Which of 9 point defects in crystals that contain bromine has a maximum gap near the Fermi level of 3.6 eV, within 0.2 eV? To answer this, we calculate the maximum gap near the Fermi level of one candidate after another with r2SCAN in GPAW.

The table below lists the change in volume per atom of the candidates, as obtained in earlier calculations.

```json
[
  {"candidate": "LiBr", "crystal structure": "wurtzite", "defect": "Na-doped, cell of 36 atoms", "change in volume (%)": 1.9},
  {"candidate": "Rb2SnBr6", "crystal structure": "Fm-3m", "defect": "Pb-doped, cell of 36 atoms", "change in volume (%)": 0.8},
  {"candidate": "Zn2PBr", "crystal structure": "P3m1", "defect": "Si-doped, cell of 36 atoms", "change in volume (%)": 0.8},
  {"candidate": "Mg2VBr6", "crystal structure": "P-31m", "defect": "16.7% Se", "change in volume (%)": -1.9},
  {"candidate": "RbBr", "crystal structure": "rock salt", "defect": "I-doped, cell of 32 atoms", "change in volume (%)": 1.4},
  {"candidate": "SrBrF", "crystal structure": "P4/nmm", "defect": "Te-doped, cell of 24 atoms", "change in volume (%)": 3.8},
  {"candidate": "BaBrF", "crystal structure": "P4/nmm", "defect": "Se-doped, cell of 24 atoms", "change in volume (%)": 0.6},
  {"candidate": "Y2CdP2Br2", "crystal structure": "R3m", "defect": "25% Se", "change in volume (%)": -2.5},
  {"candidate": "KBrO3", "crystal structure": "R3m", "defect": "25% Ba", "change in volume (%)": -3.9}
]
```

Since earlier results for point defects in crystals that contain bromine show that a larger change in volume per atom mostly accompanies a larger maximum gap near the Fermi level, we let the change in volume per atom guide the choice.

The first candidate is Mg2VBr6 with 16.7% Se. Its maximum gap near the Fermi level comes out as 0.9 eV. Since the value is too low, the next candidate should have a larger change in volume per atom. We choose Na-doped LiBr (1.9 %), which gives 5.5 eV. Joining the last two results by a straight line, we expect the target at a change in volume per atom of roughly 0.3 %. Among the candidates left, Se-doped BaBrF (0.6 %) is nearest, and its result is 3.6 eV. The value is within the tolerance of the target, and this crystal is the one sought.